The question was which biaxial strain in the (001) plane gave LiAgGeS3 (P2_1) a band gap of 1.60 eV, within 0.01 eV. It was answered with calculations using PBE in VASP. Only the settings -1, 0, +1 and +2 % were available for the runs.

At +1 %, the first run gave 1.43 eV.

The value was below the target. Since one run gave no direction, a second run followed at 0 %, giving 1.51 eV.

Following a straight line through the last two points, the target was expected at about -1.1 %. The next run, at -1 %, gave 1.60 eV.

With the result within the tolerance around the target of 1.60 eV, the search was complete after three runs.